We look for a crystal with a refractive index of 2.11, give or take 0.04, among 11 crystals that contain nitrogen. The calculations use PBE+D3(BJ) in VASP and are done for one candidate at a time. Before the search, we gather the minimum direct gap of each candidate from earlier calculations into a table.

| candidate | structure | minimum direct gap (eV) |
|---|---|---|
| HgH4C4N2Cl2 | C2/m | 2.417 |
| NaH2N | P4_2/ncm | 2.583 |
| ZrNCl | Pmmn | 1.841 |
| NbAlBr2N2 | Pm | 1.955 |
| GaN | zinc blende | 1.678 |
| ZrHf2TiBr4N4 | Fmm2 | 1.390 |
| KH2N | P4_2/ncm | 2.602 |
| LiH2N | I-4 | 3.773 |
| SiGeN2 | R3m | 2.180 |
| TiSnN2Cl2 | Pmm2 | 1.408 |
| CaMgHN | I4_1md | 1.682 |

We can be guided by a trend seen before in crystals that contain nitrogen: those with a larger minimum direct gap mostly have a lower refractive index.

Starting with SiGeN2, we find a refractive index of 2.53. Too high. We therefore choose KH2N, whose minimum direct gap is larger (2.602 eV), and find 1.69. The linear estimate from the last two results is a minimum direct gap of about 2.391 eV. We take HgH4C4N2Cl2, whose minimum direct gap of 2.417 eV is nearest, and obtain 1.89. The last step is to compare the remaining candidates with the range the search now calls for. By the search rule and the results so far, a minimum direct gap between 2.180 eV and 2.417 eV is needed to reach 2.11. None of the untried candidates has one. With three runs made in total, the search ends, and the closest result belongs to HgH4C4N2Cl2, with 1.89.